**Target lattice parameter a of PtAs2 (Pa-3): scan over share of Pt replaced by Ni**

We searched for the share of Pt replaced by Ni that brought the lattice parameter a of PtAs2 (Pa-3) to 5.9777 Å, within 0.0100 Å, using PBEsol calculations in the unnamed code. Runs could be carried out only at 0, 25, 50, 75 and 100 %.

At 25 %, the first calculation gave 5.9190 Å. Because the value was too low and one run could not tell the direction, the next run was placed at 50 %. It gave 5.8523 Å. A straight line through the last two runs reached the target at about 3 %. The nearest available setting was 0 %, which gave 5.9806 Å. This was close enough to the target, and we stopped the search at that point.